Crystals of three elements: screening by longitudinal speed of sound

Goal: find, among 16 crystals of three elements, a crystal whose longitudinal speed of sound is 3.3 km/s within 0.2 km/s. Calculations use PBE in VASP 6.6.1, one candidate at a time. Below, each candidate with its mean atomic mass, which is known beforehand.

```
candidate,structure,mean atomic mass (u)
LuYO3,P3m1,62.37
CaMg2Bi2,P-3m1,101.33
ScAlN2,P4/mmm,24.99
Pb5Se4S,Immm,138.39
Al3Rh2Ru,P-3m1,64.64
HfMoN2,P-3m1,75.61
Hg5Te3Se2,I-4m2,154.37
Hf5NbC6,C2/m,88.12
Cd2SeS,P-4m2,83.96
TaNbRu2,P4/mmm,119.00
YAlO3,R32,32.78
Sc2TeO2,I4/mmm,49.90
TiAl2Pt,Heusler,74.23
Sc3In2N5,Immm,43.45
MgPbO3,R3c,55.90
Al4AsP3,Amm2,34.47
```

For crystals of three elements, past results show a higher mean atomic mass usually together with a lower longitudinal speed of sound. Candidates are picked accordingly.

Starting with LuYO3, the result is 5.1 km/s.

Too high. Next is CaMg2Bi2, which has a higher mean atomic mass (101.33 u), giving 3.4 km/s.

Close enough to 3.3 km/s. This crystal is the one, found after two runs.